## Screening crystals that contain zinc for a target band gap

Among 12 crystals that contain zinc, the aim is to find a crystal with a band gap of 5.136 eV, within 0.200 eV. Each candidate is calculated in turn, using HSE06 in VASP.

Each candidate's mean nearest-neighbour distance has been calculated before, and the table below summarizes these results.

```
candidate,mean nearest-neighbour distance (Å)
Cu2ZnSnS4 (I-42m),2.339
ZnCdPbSe3 (P3m1),2.629
Zn3Be2Se4S (R3m),2.301
ZnHg2PbSe4 (R3m),2.642
ZnCdSe2 (R3m),2.516
Mg3ZnSe4 (P-43m),2.520
ZnIn2Se3S (Cm),2.454
ZnAgSbO4 (I-4),1.967
MgZnS2 (Pmc2_1),2.374
ZnSiN2 (Pna2_1),1.812
MgZnC2N4 (I2_12_12_1),1.422
Zn3CuS4 (P-43m),2.312
```

Earlier results for crystals that contain zinc indicate that a larger mean nearest-neighbour distance mostly goes with a smaller band gap, and the workflow uses this to choose among the candidates.

The search starts with ZnCdSe2, and the calculation gives 1.692 eV. This is too low, so the next candidate should have a smaller mean nearest-neighbour distance. The choice is ZnSiN2, whose mean nearest-neighbour distance is 1.812 Å, and it gives 4.836 eV. The result falls short of the target, so the search moves to MgZnC2N4, whose mean nearest-neighbour distance of 1.422 Å is smaller. It gives 5.057 eV. With this value the crystal meets the requirement, and no further candidates need to be calculated.